We want to find the share of P replaced by Sb at which AlBPN (P-6m2) has a volume per atom of 14.1 Å³, give or take 0.1 Å³. The runs use PBE+D3(BJ) in GPAW. We can run the calculation at 0, 33.3, 66.7 and 100 %, and at no other setting.

We start at 66.7 % and obtain 15.2 Å³. This is too high, and one run does not tell us which way to go, so a second run is made at 33.3 %. It gives 14.5 Å³. A straight line through the last two runs reaches the target at about 14 %. The nearest available setting is 0 %, which gives 14.1 Å³. With this result inside the tolerance, the search is complete. It took three runs in total.